### Biaxial strain in the (001) plane as a means of setting the density of Li7Mn4CoO12 (C2)

This study identifies, by calculation, the biaxial strain in the (001) plane required for the density of Li7Mn4CoO12 (C2) to equal 3.99 g/cm³ within 0.01 g/cm³. All runs use PET-OMat-S as implemented in UPET 0.3.1. The search is restricted to the discrete settings -1, 0, +1 and +2 %.

At 0 %, the first run returns 4.06 g/cm³.
The present value is too high. Because stretching a crystal usually lowers its density, the appropriate next setting is +2 %, and this yields 3.94 g/cm³.
The last two runs, joined by a straight line, indicate a setting of about +1.2 %. The nearest available choice is +1 %, returning 4.00 g/cm³.
The result agrees with 3.99 g/cm³ to within the tolerance, so the search ends here, after three runs in total.